Question: which of 11 crystals of space group Cm that contain sulfur has an effective electron mass of 0.57 mₑ, within 0.02 mₑ? The effective electron mass is calculated for one candidate at a time with LDA in GPAW. Geometries come from an earlier relaxation with r2SCAN+D3(BJ). Earlier calculations give the following minimum direct gap for the candidates.

```
candidate,minimum direct gap (eV)
Ga6Te2Se3S,0.659
WMoSe2S2,1.314
ZrHfSe3S,0.379
Ga4TeSeS2,0.857
In3Se2S,0.360
Ga8Te2Se3S3,0.735
GaIn3Se3S,0.373
In3TeSeS,0.353
Ga6Se5S,0.848
Ga4Se3S,0.917
WMo3S8,1.481
```

Guide for the search: in crystals of space group Cm that contain sulfur, earlier results pair a larger minimum direct gap mostly with a larger effective electron mass.

For Ga6Te2Se3S, calculated first, the result is 0.14 mₑ. Since the value is below the target, WMoSe2S2 follows, with its larger minimum direct gap of 1.314 eV. It gives 0.57 mₑ. This crystal is the one sought. Search complete.